The longitudinal speed of sound of 11 crystals that contain indium is calculated one candidate at a time, with PBE in the unnamed plane-wave code, until one reaches 4.64 km/s within 0.10 km/s.

The candidates and their known mean atomic mass are as follows.

\begin{tabular}{lrr}
\hline
candidate & structure & mean atomic mass (u) \\
\hline
InAs & rock salt & 95 \\
Ga3InSb4 & Amm2 & 101 \\
In2S3 & R-3c & 65 \\
InN & rock salt & 64 \\
AlInCu2O4 & P-3m1 & 42 \\
Ga3In2N5 & R-3m & 51 \\
In2AsP & P3m1 & 84 \\
InP & rock salt & 73 \\
InBSbP & R3m & 70 \\
InPO4 & Cmmm & 35 \\
In4AsPO10 & P1 & 45 \\
\hline
\end{tabular}

For crystals that contain indium, earlier results link a higher mean atomic mass to a lower longitudinal speed of sound in most cases. The choice follows this rule.

In4AsPO10 is calculated first and gives 4.85 km/s. Too high. Next is a crystal with a higher mean atomic mass: Ga3In2N5, at 51 u. It gives 6.37 km/s. Contrary to the rule of thumb, the result for Ga3In2N5 moved away from the target, which shows that mean atomic mass is not all that counts. Being too high, the result led to the choice of In2AsP, a crystal with a higher mean atomic mass of 84 u, which yielded 4.22 km/s. The last two results, joined by a straight line, suggest a mean atomic mass of about 78 u. The nearest candidate still available is InP at 73 u. It gives 4.63 km/s. InP gives 4.63 km/s, which meets the target. The search took four runs.